Tuning the Fermi velocity of TiN (rock salt) by strain along [001] under uniaxial stress

The Fermi velocity of TiN (rock salt) should come to 6.985 ×10⁵ m/s, within 0.007 ×10⁵ m/s. I search over the strain along [001] under uniaxial stress, with PBE in Quantum ESPRESSO. The available settings are -0.8, 0, +0.8 and +1.6 %, and nothing in between.

Starting point 0 %. Result: 7.038 ×10⁵ m/s.

The result is too high. With only one point I do not know which way to move, so I run +0.8 %: 6.983 ×10⁵ m/s.

That meets the target of 6.985 ×10⁵ m/s, and I end the search.